Searching crystals that contain carbon for a target band gap

This record follows a search through 12 crystals that contain carbon for a band gap of 2.913 eV, within 0.100 eV. Each candidate is calculated in turn with HSE06, using VASP. The structures used here are not relaxed with the same method. They were relaxed earlier with r2SCAN. The following table lists the known mean atomic mass of each candidate.

```
candidate  structure  mean atomic mass (u)
K2PtC2         P-3m1                  59.5
Si4SnC5        I-4m2                  29.1
HfTa2SiC4       P3m1                  77.1
Zr2NbSiC4       P3m1                  43.9
B2TeC          I-42d                  40.3
Si6GeC5         P31m                  25.1
Si2C        I4_1/amd                  22.7
Ga5Tl3C6          Pm                  73.8
Al2CO          I-42d                  20.5
GeSn6C5         P31m                  70.4
ZrWSiC           R3m                  78.8
SiC3              C2                  16.0
```

We rely on a trend seen in earlier results for crystals that contain carbon. Those with a higher mean atomic mass mostly have a smaller band gap.

The first candidate is Zr2NbSiC4, whose band gap comes out at 0.000 eV. The value lies below the target. The next candidate, Al2CO, has a lower mean atomic mass of 20.5 u and yields 2.852 eV. This crystal meets the target of 2.913 eV, and the search stops after two runs.